The mean nearest-neighbour distance of SiO2 (P6_222) is to be brought to 1.6186 Å, within 0.0004 Å, by varying the biaxial strain in the (10-10) plane. Each run is a PBE calculation in CP2K 2026.2. Runs are possible only at the following settings: -0.75, 0, +0.75 and +1.5 %.

At 0 % the first run gives 1.6216 Å. The result so far is too high. As stretching a crystal usually moves its atoms apart, the search moves to -0.75 %, which yields 1.6184 Å. This matches the target of 1.6186 Å within the tolerance, so the search ends after two runs. Exactly 1.6186 Å would lie at about -0.703 %, by interpolation between runs.